We are looking among 10 crystals of two elements for one with a minimum direct gap of 3.28 eV, give or take 0.30 eV. Candidates are calculated one by one with B3LYP in VASP. All structures used here come from an earlier relaxation with PBEsol. The mean atomic mass of each candidate is already known and is listed below.

| candidate | structure | mean atomic mass (u) |
|---|---|---|
| Na3Bi | Fm-3m | 69.49 |
| MgF2 | rutile | 20.77 |
| Sc2O3 | R-3c | 27.58 |
| GaSb | zinc blende | 95.74 |
| Ge3N4 | P6_3/m | 39.13 |
| GeO2 | P3_121 | 34.88 |
| K3Bi | Fm-3m | 81.57 |
| BN | wurtzite | 12.41 |
| CdO | wurtzite | 64.20 |
| AlN | rock salt | 20.49 |

Within crystals of two elements, the minimum direct gap is mostly smaller when the mean atomic mass is higher, based on earlier results. We lean on that here.

First up is BN, with a minimum direct gap of 10.46 eV.

Too high. Next is Na3Bi, whose mean atomic mass is higher at 69.49 u, and it gives 0.61 eV.

The result is below target, so a lower mean atomic mass is called for. Ge3N4 has 39.13 u and comes out at 4.05 eV.

Above target, so on to CdO, where the mean atomic mass is higher (64.20 u). It gives 1.46 eV.

That wraps up the search. Going by the results so far and the rule we used to guide it, the crystal we want should have a mean atomic mass between 39.13 u and 64.20 u, but none of the untried candidates falls in that range. The closest result was Ge3N4's, at 4.05 eV.